At which biaxial strain in the (0001) plane does the strain normal to the plane of SiSn3O8 (R-3) reach 0.46 %, within 0.05 %? Calculations with optB88-vdW in SIESTA answer this. We can compute results at -1, -0.5, +0.5 and +1 %, and at no other setting.

At +0.5 %, the first run yields -0.23 %.

A value that is too low calls for a change of setting. Since a crystal that is stretched in a plane usually gets thinner across it, the change went toward -1 %. This gave 0.48 %.

This is close enough to the target of 0.46 %. The search stops here.

Between the runs, the value should equal 0.46 % at about -0.958 %.